Search over thickness of a film with (111) faces for a target mean nearest-neighbour distance in ScAl3 (Cu3Au type)

The question for this part of the work was at what thickness of a film with (111) faces the mean nearest-neighbour distance of ScAl3 (Cu3Au type) comes to 2.8762 Å, within 0.0005 Å. We answered it with PET-OMat-S calculations in UPET. The calculations could only be carried out at 7.1, 9.4, 11.8 and 14.1 Å, so the answer has to be read from these settings.

The search opened with a run at 11.8 Å, which gave 2.8739 Å. As the value fell short of the target and one point could not show the way, we added a run at 9.4 Å, which returned 2.8695 Å.

Since the previous step led away from the target, the next run was placed on the opposite side, at 14.1 Å, giving 2.8763 Å. Since this is within the tolerance, the search was complete.